## Which of the crystals of three elements reaches the wanted band gap?

Which of 10 crystals of three elements has a band gap of 1.0 eV, within 0.1 eV? We calculate the band gap one candidate at a time with revPBE+D3(BJ) in Quantum ESPRESSO 7.5. All structures have already been relaxed with r2SCAN, and we use them as they are. Below, we list the mean atomic mass of each candidate, available before the search.

| candidate | mean atomic mass (u) |
|---|---|
| RbAgO (I4/mmm) | 70 |
| NaSrIn2 (Heusler) | 85 |
| MgGe2O5 (P-1) | 31 |
| Sr2SnO4 (I4/mmm) | 51 |
| Ga3InSb4 (P-43m) | 101 |
| Cu2AgSn (Pm) | 88 |
| CuAgSn2 (P3m1) | 102 |
| MgZnO2 (P-4m2) | 30 |
| InCu2Ag (Pm) | 87 |
| Al3InSb4 (P-43m) | 85 |

Earlier results for crystals of three elements show that those with a higher mean atomic mass mostly have a smaller band gap, and this guides the choice. We start with CuAgSn2, which gives 0.0 eV. The last value lies below the target, so the next candidate needs a lower mean atomic mass. We choose Al3InSb4 (85 u), which gives 0.9 eV. This is the crystal in question, and the search ends after two runs.